Determination of the strain along [110] under uniaxial stress at which Sc3AlN4 (P-43m) attains a target transverse strain

It was to be determined at which strain along [110] under uniaxial stress the transverse strain of Sc3AlN4 (P-43m) comes to 0.3 % within 0.1 %. Calculations were performed with SevenNet at the SevenNet-0+D3(BJ) level. Runs are available at -1.5, -0.75, +0.75 and +1.5 % only.

Initially, -1.5 % was used, and 0.5 % was obtained. So far the result is too high. It is known that a crystal that is stretched in one direction usually shrinks across it. Accordingly, -0.75 % is chosen as the next setting, and 0.2 % is obtained. This lies within the tolerance, and the search is ended. The setting at which exactly 0.3 % would be obtained is estimated by interpolation at about -1.000 %.